Which of 13 crystals that contain hafnium reaches an effective hole mass of 2.0 mₑ, within 0.1 mₑ? We compute candidates one by one using PBEsol in Quantum ESPRESSO 7.5.

The table lists the minimum direct gap of every candidate, taken from earlier calculations.

| candidate | minimum direct gap (eV) |
|---|---|
| Hf2SeN2 (Immm) | 1.971 |
| HfSi4GeN8 (Pm) | 2.870 |
| BaSc2HfO6 (I-42m) | 3.376 |
| HfSiC2 (Cm) | 0.878 |
| MgHfTiO5 (Amm2) | 3.200 |
| HfSi2GeO8 (I-4m2) | 1.590 |
| HfO2 (P4_2/mnm) | 3.924 |
| Hf2CO6 (C2) | 4.219 |
| Sc2HfSiO7 (Cm) | 4.700 |
| Hf3GeO8 (Immm) | 2.219 |
| HfPbN2 (P4/nmm) | 0.621 |
| HfGeO3 (R3m) | 3.607 |
| HfAl2PbO6 (I-42m) | 3.437 |

Earlier results for crystals that contain hafnium show that those with a larger minimum direct gap mostly have a larger effective hole mass. This guides the choice of candidates.

1. First candidate: HfSi4GeN8. Its effective hole mass comes out at 1.3 mₑ.
2. Below target, so a larger minimum direct gap is next: HfO2 (3.924 eV) gives 2.0 mₑ.

We stop at HfO2, whose value of 2.0 mₑ meets the target. The search takes two runs.